## Search over biaxial strain in the (001) plane for a chosen band gap of RbBr (CsCl type)

For RbBr (CsCl type), the biaxial strain in the (001) plane is varied until the band gap reaches 4.17 eV within 0.01 eV. All runs use PBEsol+D3(BJ) in VASP. Runs are available only at the following settings: -2, -1, 0, +1 and +2 %.

Starting at 0 %, the run returns 4.28 eV. With one result too high and no direction known, the next run goes to +2 %. It gives 4.06 eV. A straight line through the last two runs reaches the target at about +1.0 %. The nearest available setting is +1 %, which gives 4.17 eV. With this result inside the tolerance, the workflow finishes after three runs.